Using VASP with PBE, we search for the strain along [110] under uniaxial stress at which the transverse strain of Rb3K3Au2O2 (P-4m2) equals 0.309 % within 0.060 %. The runs are restricted to -2.4, -1.2, +1.2 and +2.4 %, and no other settings can be used.

The first calculation is made at +1.2 % and gives -0.316 %.

The value so far is too low. Since a crystal that is stretched in one direction usually shrinks across it, the next setting should be -1.2 %, which gives 0.329 %.

This result is close enough to the target, so no further runs are needed.

If we interpolate between the runs, exactly 0.309 % corresponds to about -1.13 %.